**Finding the strain along [0001] under uniaxial stress that gives WMoTe2S2 (P-6m2) the right density**

At what strain along [0001] under uniaxial stress does WMoTe2S2 (P-6m2) arrive at a density of 8.30 g/cm³, give or take 0.01 g/cm³? The search below answers this with LDA calculations in GPAW. Runs are available at -1, -0.5, 0, +0.5 and +1 % and at no other settings.

Starting at 0 %, the calculation returns 8.26 g/cm³. It is known that stretching a crystal usually lowers its density. Since the value found so far is too low, the search shifts accordingly to −0.5 %, where the result is 8.30 g/cm³. With that, the target of 8.30 g/cm³ is met within the tolerance, and two runs turned out to be enough.